At what pressure does the mean nearest-neighbour distance of AgIrW2 (Pmm2) reach 2.7690 Å within 0.0020 Å? Runs with PBE in GPAW settle this. Calculations are available only at 0, 3, 6 and 12 GPa, so the answer must be chosen from these settings.

In the first run, at 0 GPa, the value obtained is 2.7788 Å.

The value so far is too high. Since pressure usually brings the atoms closer together, the next run uses 6 GPa, which gives 2.7609 Å.

A linear estimate from the last two results puts the target at about 3.3 GPa, so the run is made at 3 GPa, the closest setting available, and gives 2.7697 Å.

This meets the target of 2.7690 Å within the tolerance, and no further runs are needed.